## Matching a required formation energy within crystals that contain lithium

Target: formation energy of −2.89 eV/atom (tolerance 0.09 eV/atom). Candidates: 12 crystals that contain lithium. Method: r2SCAN, the unnamed code, one candidate per run.

For each candidate, the mean nearest-neighbour distance from earlier calculations is listed below.

| candidate | structure | mean nearest-neighbour distance (Å) |
|---|---|---|
| Li2TiMoO6 | P4/mmm | 1.977 |
| LiAuO | Fddd | 1.996 |
| Na3LiCu4O4 | Imm2 | 1.957 |
| LiGa2Ge | Heusler | 2.841 |
| LiAuCl2 | R-3m | 2.639 |
| LiGaTe2 | R3m | 2.595 |
| NaLi2TaSe3S | Cm | 2.443 |
| LiScGe | P6_3mc | 2.605 |
| LiTaInP3 | Ama2 | 2.457 |
| LiTaO3 | Amm2 | 1.896 |
| LiCdAuSn | F-43m | 2.922 |
| LiOsGe2O6 | Fm-3m | 2.036 |

For crystals that contain lithium, earlier results indicate that the formation energy is mostly higher where the mean nearest-neighbour distance is larger. Candidates are selected accordingly. The search starts with LiAuCl2, which gives −0.94 eV/atom. The value is too high. Na3LiCu4O4, whose mean nearest-neighbour distance is smaller at 1.957 Å, is calculated next and gives −1.12 eV/atom. Since the value is above the target, LiTaO3 is chosen for its smaller mean nearest-neighbour distance (1.896 Å). Result: −2.83 eV/atom. Search complete: this crystal meets −2.89 eV/atom.